The search covers 12 crystals of space group C2/m and seeks a formation energy of -0.485 eV/atom, within 0.080 eV/atom. Each step is one PBEsol calculation in Quantum ESPRESSO 7.5. Known volumes per atom of the candidates, from earlier calculations:

| candidate | volume per atom (Å³) |
|---|---|
| Y2ScInN4 | 13.087 |
| Li4NiPdAs4 | 17.088 |
| Hg2Pb3Te5 | 30.667 |
| Hf4ZnAu | 19.424 |
| Mg2Ge3O8 | 10.441 |
| Zn2GeSnO6 | 11.451 |
| Ta6WB7 | 11.686 |
| Sr2ZrSnO6 | 13.473 |
| Cd2Ge3 | 20.259 |
| Ti4ZnAu | 16.093 |
| Ti5VN6 | 9.150 |
| InSbOF5 | 15.847 |

Earlier results for crystals of space group C2/m show that those with a larger volume per atom mostly have a higher formation energy. This guides the choice.

1. Starting with Hf4ZnAu, the calculation gives -0.323 eV/atom.
2. The result is above the target. A smaller volume per atom is needed, so Li4NiPdAs4 (17.088 Å³) comes next and gives -0.473 eV/atom.

This matches the target of -0.485 eV/atom, so this crystal is the one sought. The search ends after two runs.